## Selecting a crystal by its effective electron mass from among crystals of space group I-4m2

The task is to find, among 9 crystals of space group I-4m2, a crystal with an effective electron mass of 0.12 mₑ, within 0.02 mₑ. Candidates are calculated one after another with LDA in GPAW 26.7.0.

Earlier calculations give the band gap for each candidate, as shown below.

```
candidate  band gap (eV)
Sc2SeO2             0.68
AlGa2SbP2           0.55
GaTlF4              3.28
AlGa2As2P           1.29
ZrTiO4              2.29
Al2GaAs2P           1.27
HfGeO4              3.14
Al2InP2N            0.34
LuTaSi2O8           3.58
```

The choice is guided by earlier results for crystals of space group I-4m2, which show that those with a larger band gap mostly have a larger effective electron mass.

The calculation for GaTlF4, the first candidate, yields 0.50 mₑ. The result exceeds the target. The next candidate therefore has a smaller band gap: ZrTiO4 (2.29 eV), which gives 0.70 mₑ. Against expectation, the result for ZrTiO4 is further from the target than before. Other factors besides the band gap must play a role. We continue. Since the value lies above the target, AlGa2SbP2 follows, with its smaller band gap of 0.55 eV. It yields 0.11 mₑ. The result falls within the tolerance, and the search among the crystals stops here after three runs.